CdS (zinc blende): adjusting volume per atom to reach a chosen band gap

This search fixes the volume per atom for which CdS (zinc blende) reaches a band gap of 1.27 eV, give or take 0.01 eV. Calculations: revPBE+D4, the unnamed code. The setup allows runs at 24.474, 24.642, 24.773, 24.973 and 25.472 Å³ and at no other settings.

At 24.474 Å³ the calculation returns 1.31 eV. At the extreme setting tried first, the value is too high, so only one direction is open. The next run takes 24.773 Å³ and returns 1.29 eV.

We fit a straight line to the last two runs, which hits the target near 25.07 Å³. The run at 24.973 Å³, closest to that, gives 1.27 eV. That lies close enough to 1.27 eV, and the search ends after three runs.